### The formation energy of crystals that contain aluminium and the search for a target value

The aim is to find which of 11 crystals that contain aluminium has a formation energy of -0.50 eV/atom, within 0.03 eV/atom. The formation energy is calculated for one candidate at a time with PBE in VASP. Values of volume per atom from earlier calculations are collected for all candidates in the following table.

\begin{tabular}{lrr}
\hline
candidate & structure & volume per atom (Å³) \\
\hline
Al2Ga3As4P & Cm & 23.07 \\
CaAl2InAs & P3m1 & 24.56 \\
Al5Co & P4/mmm & 14.84 \\
Al4AsPTe3 & P-6m2 & 26.76 \\
AlSbPN & R3m & 18.84 \\
Li2ZnAl & Heusler & 15.01 \\
YAlInN3 & I4mm & 12.43 \\
Al3In & Cu3Au type & 19.22 \\
AlInCu2O4 & Pnnm & 12.19 \\
ZrHfAlPd & F-43m & 18.56 \\
AlAg & I4\_1/amd & 16.99 \\
\hline
\end{tabular}

The next candidate was chosen using a trend from earlier results for crystals that contain aluminium: a larger volume per atom mostly goes with a higher formation energy.

1. For the first candidate, Li2ZnAl, the result is -0.13 eV/atom.
2. The value lies above the target. The next candidate, AlInCu2O4, has a smaller volume per atom of 12.19 Å³ and gives -1.55 eV/atom.
3. A straight line through the last two results puts the target at a volume per atom of about 14.28 Å³. Of the remaining candidates, Al5Co comes nearest (14.84 Å³), and it gives -0.20 eV/atom.
4. This is too high, so a crystal with a smaller volume per atom is next: YAlInN3, whose volume per atom is 12.43 Å³. It gives -0.67 eV/atom.

To reach the target of -0.50 eV/atom, the search rule and the values obtained so far call for a volume per atom in the range 12.43 Å³ to 14.84 Å³. The untried candidates all lie outside this range, and for this reason no further runs were made. The best result remains that of YAlInN3, -0.67 eV/atom.